# Search over pressure for a chosen minimum direct gap of LaTaSi2O8 (I-4m2)

For LaTaSi2O8 (I-4m2), the pressure that gives a minimum direct gap of 4.583 eV, within 0.008 eV, is sought with HSE03 calculations in the unnamed code. The geometries come from an earlier relaxation with PBEsol. Only the settings 0, 2.5, 5 and 7.5 GPa are available for runs.

A first calculation at 5 GPa yields 4.630 eV. This is above the target. To find the direction, a second run follows at 2.5 GPa, giving 4.599 eV. Going further in the same direction, to 0 GPa, gives 4.561 eV. No setting meets the target of 4.583 eV. It lies between the results of the neighbouring settings 0 GPa and 2.5 GPa, but neither is within tolerance. The closest is 2.5 GPa, at 4.599 eV. A straight line between the two results reaches the target at about 1.4 GPa.